We seek the strain along [0001] under uniaxial stress for which the mean nearest-neighbour distance of Cu5AuSn6 (P-3m1) equals 2.635 Å within 0.002 Å. The calculations are done with r2SCAN using VASP 6.6.1. Runs were possible only at the settings -1.5, -0.75, 0, +0.75 and +1.5 %.

The first run, at 0 %, gives 2.617 Å. The value obtained so far is too low. Since stretching a crystal usually moves its atoms apart, the search moves to +0.75 %. This run gives 2.626 Å. A straight line through the last two runs reaches the target at about +1.50 %. The nearest available setting is +1.5 %. It gives 2.635 Å. This value meets the target of 2.635 Å within the tolerance. The search is complete.